The question is which share of Al replaced by Ga brings the density of RbAlO2 (Fd-3m) to 4.27 g/cm³, within 0.03 g/cm³. Calculations with PBEsol in VASP 6.6.1 answer it. The available settings are limited to 0, 25, 50, 75 and 100 %.

First run, at 50 %: 4.01 g/cm³.

Too low. With one run the direction is unknown, so a second run is made at 75 %: 4.14 g/cm³.

From a straight line through the two latest results, the target is expected near 100 %. At 100 %, the nearest setting available, the result is 4.27 g/cm³.

This meets the target of 4.27 g/cm³ within tolerance, so no further runs are needed.